Our aim is to tune the strain along [100] under uniaxial stress until the volume per atom of HfMn3Fe3Ge6 (P2) equals 13.15 Å³ within 0.01 Å³, with every step computed using PBEsol in the unnamed plane-wave code. A run is possible at each of -2, -1, 0, +1 and +2 %, and these are the only settings we can use.

A first calculation at 0 % returns 13.22 Å³.

The result up to this point is too high. It is known that stretching a crystal usually gives it more volume, so the setting has to be shifted accordingly, and with -1 % the calculation gives 13.15 Å³.

That is within the tolerance around the target of 13.15 Å³, which brings the search to an end.